This search covers 12 crystals that contain titanium. It seeks a density of 6.571 g/cm³ (tolerance 0.100 g/cm³) and calculates it with MACE-MPA-0+D3(BJ) in MACE for one candidate at a time.

The candidates and their known mean atomic masses:

| candidate | mean atomic mass (u) |
|---|---|
| Sr2ZrTiO6 (Pmm2) | 41.0 |
| ZrHf2TiO8 (Pmmm) | 52.0 |
| Ca2TiSiO6 (P4/mmm) | 25.2 |
| ZrHfTiPb3O9 (Pm) | 72.2 |
| Ba2ZrTiO6 (Amm2) | 51.0 |
| BaSrTi2O6 (P4mm) | 41.7 |
| Zr2HfTiS8 (Amm2) | 55.4 |
| TiVP4O14 (P1) | 22.3 |
| Ba2SrTi3O9 (Pm) | 43.3 |
| BaSrTi2O6 (Fm-3m) | 41.7 |
| CaZrTiPbO6 (Pm) | 48.2 |
| HfTiO4 (Pc) | 48.4 |

Earlier results for crystals that contain titanium show that those with a higher mean atomic mass mostly have a higher density. This guides the choice here. The first candidate is ZrHf2TiO8. Its density comes out at 7.072 g/cm³. Above the target. A lower mean atomic mass is tried with CaZrTiPbO6 (48.2 u), which gives 5.762 g/cm³. Joining the last two results by a straight line points to a mean atomic mass of about 50.5 u. Among the rest, Ba2ZrTiO6, at 51.0 u, is closest. Its result is 6.053 g/cm³. Outcome: no match. The results and the search rule set a window for mean atomic mass from 51.0 u to 52.0 u. No untried candidate lies in the window. The closest result was 7.072 g/cm³, for ZrHf2TiO8.